This search looks for a crystal among 10 films with (110) faces that contain sulfur whose ionisation energy comes to 6.7 eV, to within 0.1 eV. Each is calculated in turn with PBE in Quantum ESPRESSO. Mean nearest-neighbour distance of the candidates, from earlier calculations:

```
candidate,crystal structure,film,mean nearest-neighbour distance (Å)
LaSO(110),Cmce,10.9 Å,2.2312
SnPb2S3(110),I4/mmm,11.9 Å,2.6942
Pb5TeS4(110),C2/m,8.2 Å,2.7647
PbS(110),rock salt,10.6 Å,2.8734
SiS2(110),I-42d,6.0 Å,2.0572
CuInS2(110),I-42d,3.9 Å,2.3221
Si5Se2S8(110),–,"10 Å, Se at the surface",2.1326
Li3PSe2S2(110),Fmm2,8.7 Å,2.2509
CaSO4(110),F-43m,6.0 Å,1.6078
CdS(110),zinc blende,4.1 Å,2.4808
```

Earlier results for films with (110) faces that contain sulfur show that a larger mean nearest-neighbour distance mostly comes with a lower ionisation energy. This guides the choice of candidate.

Run 1, LaSO(110): 3.7 eV.

This lies below the target. A crystal with a smaller mean nearest-neighbour distance is tried next: SiS2(110), at 2.0572 Å. The result is 6.7 eV.

Target met. This crystal ends the search after two runs.